Identifying a crystal with a prescribed ionisation energy among films that contain tantalum

Among 11 films that contain tantalum, one with an ionisation energy of 6.93 eV within 0.08 eV is sought. Candidates are calculated one after the other with PBE using CP2K 2026.2. Earlier calculations provide the band gap for every candidate. These values are collected below.

| candidate | crystal structure | film | band gap (eV) |
|---|---|---|---|
| TaVO5(010) | P2_1/m | 5.6 Å | 2.0 |
| ScTaO4(100) | Cmmm | 10.1 Å | 0.3 |
| LaTaSi2O8(100) | I-4m2 | 3.5 Å | 1.6 |
| YTaO4(010) | P2_1/c | 9.9 Å | 3.8 |
| Na2TaNbO6(11-20) | R-3 | 8.3 Å | 2.5 |
| CaTa2O6(100) | P4_2/mnm | 4.9 Å | 3.6 |
| Ba2TaBiO6(010) | C2/m | 12.2 Å | 2.5 |
| NaTaO3(001) | Pnma | 5.5 Å | 3.4 |
| Ta3N5(001) | Cmcm | 5.2 Å | 0.8 |
| Ta2O5(010) | Pmmn | 6.5 Å | 1.9 |
| TaAlO4(010) | Pbcn | 17.1 Å | 3.2 |

As earlier results for films that contain tantalum show, those with a larger band gap mostly have a higher ionisation energy as well, and this relationship informs the order in which candidates are examined.

The search begins with YTaO4(010), for which the calculation gives 7.32 eV.

Since the result exceeds the target, the next candidate is chosen with a smaller band gap. This is TaAlO4(010), with a band gap of 3.2 eV, and its calculation yields 6.92 eV.

As this value is within the tolerance of the target, the search is concluded, and this crystal is the one sought.